For Na3Y3Se5S (Cm), the pressure is changed until the volume per atom comes to 22.532 Å³, within 0.090 Å³. Method: PBEsol. Program: Quantum ESPRESSO. Runs are available only at 0, 1, 2 and 4 GPa.

Run 1 at 0 GPa gives 24.458 Å³.

The value is too high, and pressure lowers the volume per atom. So 2 GPa comes next. It gives 23.413 Å³.

A linear estimate from the last two runs puts the target at about 3.7 GPa. The next run is at 4 GPa, the nearest setting. Result: 22.575 Å³.

This is within the tolerance. The search ends.